**The volume per atom of NaLiTaVO6 (R3) as a function of biaxial strain in the (11-20) plane**

To establish the biaxial strain in the (11-20) plane that gives NaLiTaVO6 (R3) a volume per atom of 10.374 Å³, within 0.030 Å³, a series of LDA calculations is run in VASP. Calculations are available only at -2.4, -1.2, 0, +1.2 and +2.4 %.

At −1.2 %, the starting point, the calculation gives 10.094 Å³. The value obtained so far is too low. Since stretching a crystal usually gives it more volume, the next setting is 0 %, which gives 10.239 Å³. On a linear estimate from the last two points, the target would be met at about +1.1 %. A run at +1.2 %, the nearest setting available, gives 10.395 Å³. The value is thus close enough to the target of 10.374 Å³, and the search concludes.